The question is which of 10 crystals that contain silicon has an effective electron mass of 0.614 mₑ, within 0.010 mₑ. The effective electron mass is calculated for one candidate at a time with RPBE in Quantum ESPRESSO. Relaxation of the structures was done separately, with PBEsol.

Each candidate has a band gap from earlier calculations. These values are collected in the table.

| candidate | band gap (eV) |
|---|---|
| Si2PbN4 (P2_1/m) | 1.011 |
| Mg4SiSnO8 (F-43m) | 3.378 |
| HfSiGeSnO8 (I-4) | 2.915 |
| Si3SnC4 (Pmm2) | 0.991 |
| Si2SnO6 (C2) | 3.597 |
| Hf2SiGeO8 (I-4) | 4.796 |
| Si3PbC4 (Pmm2) | 0.949 |
| SiGeSn2O8 (I-4) | 1.784 |
| Si3Ge3N8 (R3) | 3.212 |
| Si2GeO6 (C2) | 4.995 |

For crystals that contain silicon, the band gap and the effective electron mass tend to rise together. A larger band gap usually means a larger effective electron mass. The search uses this pattern.

1. The first candidate is Si3SnC4. Its effective electron mass comes out as 0.297 mₑ.
2. The value is too low. The search moves to a larger band gap. For HfSiGeSnO8, with 2.915 eV, the result is 0.375 mₑ.
3. A result that is too low calls for a larger band gap. The candidate Si2SnO6 has 3.597 eV. It yields 0.613 mₑ.

The crystal matches the target within the tolerance. No further candidates are needed.